## Finding a wanted band gap among crystals of space group R3m

The search covers 10 crystals of space group R3m, with the goal of a band gap of 1.0 eV to within 0.1 eV. Candidates are calculated one by one with PBE as implemented in Quantum ESPRESSO. The following table gives the known mean atomic mass of every candidate.

| candidate | mean atomic mass (u) |
|---|---|
| Y2Ni3AsCl | 66.3 |
| In5Sb2As3 | 104.2 |
| AlIn3As2P2 | 72.9 |
| ScAlO3 | 24.0 |
| SiSn2C | 69.4 |
| TiGe2SnO6 | 40.8 |
| Zn3Cd2SeS4 | 62.8 |
| Ga7As3P4 | 59.8 |
| ZnAlInO4 | 38.7 |
| Al5As2P2N | 36.1 |

For crystals of space group R3m, earlier results show a general trend: where the mean atomic mass is higher, the band gap is mostly smaller. This trend guides the choice.

The search begins with Y2Ni3AsCl, and the calculation gives 0.0 eV.

The result lies below the target, so the search turns to ZnAlInO4, whose mean atomic mass of 38.7 u is lower. Its calculated value is 1.8 eV.

A linear estimate from the last two results suggests a mean atomic mass of roughly 51.0 u. The closest remaining candidate is Ga7As3P4 (59.8 u), which yields 0.8 eV.

Since the result is below the target, a crystal with a lower mean atomic mass is chosen next. This is TiGe2SnO6, whose mean atomic mass is 40.8 u, and its result is 1.5 eV.

The search ended without a match. Judging from the results so far and the rule that guided the search, the sought crystal should have a mean atomic mass between 40.8 u and 59.8 u, but none of the untried candidates falls in that range. The closest result, 0.8 eV, belonged to Ga7As3P4.